The uniaxial strain along z is sought at which the energy above the undeformed crystal of Ag (fcc) reaches 5.7 meV/atom, within 0.3 meV/atom. This is answered by calculations with r2SCAN in the unnamed plane-wave code. No settings other than +0.5, +1, +1.5, +2, +2.5 and +3 % can be used for the runs.

At +2.5 %, a first value of 4.0 meV/atom is obtained.

+3 % is chosen next. The reason is that the current value is too low and the energy rises as the crystal is deformed further. The run at +3 % gives 5.7 meV/atom.

The target of 5.7 meV/atom is met at +3 %, with 5.7 meV/atom. All together, two runs were needed.